We want to find the biaxial strain in the (010) plane at which BaSrRu2O6 (Imm2) has a volume per atom of 12.882 Å³, give or take 0.020 Å³. To find it, we run PBE calculations in VASP. The available settings are limited to -1, -0.5, 0, +0.5 and +1 %.

Starting at -1 %, the result is 12.755 Å³. Our current value is too low, and stretching a crystal usually gives it more volume. The search therefore moves to 0 %, which gives 12.914 Å³. Between -1 % and 0 % the value passes the target. Trying -0.5 %, inside that range, we get 12.834 Å³. The search ends without a match. The target of 12.882 Å³ falls between the results of the neighbouring settings -0.5 % and 0 %, yet both miss it by more than the tolerance. Of the two, 0 % comes closest with 12.914 Å³. Drawing a straight line between them puts the target at about -0.20 %.